ThGe2 (I4_1/amd): finding the biaxial strain in the (001) plane that gives a target density of states near the Fermi level

We sought the biaxial strain in the (001) plane at which the density of states near the Fermi level of ThGe2 (I4_1/amd) reaches 0.47 states/eV per atom, within 0.01 states/eV per atom. The density of states near the Fermi level was calculated with revTPSS in VASP 6.6.1. The crystal structures had been relaxed beforehand with r2SCAN. Only -2.25, -1.5, -0.75 and 0 % are available as settings for the runs.

We started at 0 %. This gives 0.55 states/eV per atom.

An extreme setting was tried first. It gave a value that was too high, which left settings on one side only. The second run, with −0.75 %, gave 0.51 states/eV per atom.

From a straight line through the last two results, the target lies at about −1.50 %. At −1.5 %, the closest setting, the value is 0.47 states/eV per atom.

The target was 0.47 states/eV per atom, and this result is within the tolerance. The search ended after three runs.

The table below lists all runs in the order in which they were made.

```
strain (%)  DOS within 0.2 eV of the Fermi level (states/eV per atom)
0                                                                0.55
−0.75                                                            0.51
−1.5                                                             0.47
```